Calculations with PBE in VASP 6.6.1 were performed for one candidate at a time, in order to identify among 11 crystals that contain niobium one whose volume per atom is 12.21 Å³, within 0.40 Å³. For all candidates, the mean atomic mass is known in advance, as listed below.

```
candidate         structure  mean atomic mass (u)
LaNbO                P4/nmm                 82.61
NbB2                 P6/mmm                 38.18
NaNb2              fluorite                 69.60
LiNbO3                 R-3m                 29.57
NbSiO4                F-43m                 30.83
NbSiN3                   Cm                 32.60
YNbN2                P4/mmm                 52.46
Nb2Si2O              I4/mmm                 51.60
NbSiB3     cubic perovskite                 30.68
ErNb2                P6/mmm                117.69
NbCu2              fluorite                 73.33
```

The selection was guided by earlier results for crystals that contain niobium, in which a higher mean atomic mass is mostly accompanied by a larger volume per atom.

A value of 11.44 Å³ was obtained for the first candidate, NbSiB3.

As the value fell short of the target, NbB2, whose mean atomic mass is higher at 38.18 u, was calculated next and gave 9.27 Å³.

The result for NbB2 moved away from the target, contrary to the rule of thumb, so the mean atomic mass does not alone determine the outcome. The search was continued. As the value fell short of the target, YNbN2, whose mean atomic mass is higher at 52.46 u, was calculated next and gave 12.43 Å³.

The search was accordingly concluded, this crystal being the one that was looked for.